Finding the thickness of a film with (311) faces that gives Li2O (antifluorite) a chosen ionisation energy

Calculations with PBEsol in Quantum ESPRESSO 7.5 seek the thickness of a film with (311) faces at which the ionisation energy of Li2O (antifluorite) equals 4.223 eV, within 0.004 eV. The possible settings are 5.5, 9.7, 13.8 and 18 Å. Values between them were not calculated.

The search starts at 5.5 Å. This gives 3.656 eV. A result that is too low at an extreme setting leaves settings on one side only. The search therefore continued with 13.8 Å. This run gave 4.226 eV. This is close enough to the target. The search took two runs in all.